The task is to find the thickness of a film with (110) faces at which ZnS (zinc blende) has a mean nearest-neighbour distance of 2.2809 Å, to within 0.0030 Å. The calculations use PBEsol in Quantum ESPRESSO. Only the following settings are available for runs: 3.8, 7.6, 11.4 and 15.1 Å.

The run at 3.8 Å comes first and gives 2.2380 Å.

An initial calculation at the limit of the range gave a value below the target. Only settings in one direction are therefore left, and 11.4 Å follows with 2.2793 Å. That is within the tolerance, and the search is complete.